We searched 13 crystals with the Heusler structure for a degree of spin polarisation near the Fermi level of 23 % (within 3 %). The degree of spin polarisation near the Fermi level of each candidate was computed in turn with WC in FLEUR. We used structures that had previously been relaxed with PBEsol. Below, the candidates are listed together with their known mean atomic mass.

| candidate | mean atomic mass (u) |
|---|---|
| MnFe2Si | 48.68 |
| MnGaPt2 | 128.71 |
| MnAlNi2 | 49.83 |
| MnPd2Ge | 85.10 |
| Co2WSi | 82.45 |
| Co2NiGe | 62.30 |
| AlFe2W | 80.63 |
| VFe2Si | 47.68 |
| ZrCo2Sn | 81.95 |
| AlNi2Ru | 61.36 |
| FeRu2Si | 71.52 |
| CoRu2Sn | 94.95 |
| CrCo2Si | 49.49 |

Among crystals with the Heusler structure, a higher mean atomic mass has mostly gone together with a lower degree of spin polarisation near the Fermi level in earlier results. This trend guides which candidate we try next. The first candidate is MnFe2Si, with a degree of spin polarisation near the Fermi level of 98 %. The value lies above the target, so we move to CoRu2Sn, whose higher mean atomic mass of 94.95 u should help. It gives 22 %. This meets the target of 23 % within the tolerance, so the search ends with this crystal.